Searching crystals that contain oxygen for a wanted Debye temperature

Out of 13 crystals that contain oxygen, we want the one with a Debye temperature of 691.1 K, within 20.0 K. Calculations use r2SCAN in the unnamed plane-wave code and treat one candidate at a time.

Earlier calculations give the volume per atom of each candidate, as listed in the table below.

```
candidate,structure,volume per atom (Å³)
HfGeO4,I4_1md,10.99
Sc2GeO5,C2/c,12.69
VO,Pm-3m,9.83
ScGa2InO6,P-3m1,11.25
Ba2AgSbO6,I4/m,14.60
Sr3TaGa3Si2O14,P321,13.19
Rb2KTa3O9,P3m1,13.07
Al2SiO5,Cmcm,9.20
TiSi3O8,P2/m,8.43
Cu4SO,P-43m,15.84
AlInO3,cubic perovskite,9.85
TiO2,Fd-3m,24.22
ScAlGa2O6,R3,9.80
```

For crystals that contain oxygen, earlier results suggest a simple rule: a larger volume per atom usually means a lower Debye temperature. We let this rule steer the search.

For Sr3TaGa3Si2O14, the first crystal we calculate, the Debye temperature is 443.1 K. As the value falls short of the target, the next candidate is chosen with a smaller volume per atom. This is Al2SiO5 (9.20 Å³), which yields 938.1 K. Fitting a straight line to the last two results points to a volume per atom of about 11.19 Å³. The nearest candidate left is ScGa2InO6 with 11.25 Å³, and we find 575.2 K. From the last two results, a linear estimate gives a volume per atom of about 10.60 Å³. Among the crystals not yet calculated, HfGeO4 is closest with 10.99 Å³. Its result is 551.5 K. For HfGeO4 the rule of thumb fails, since its result lies further from the target. Other factors besides the volume per atom matter, and the search continues. With the value too low, the next choice is ScAlGa2O6, which has a smaller volume per atom of 9.80 Å³ and gives 687.1 K. That makes it the crystal we set out to find.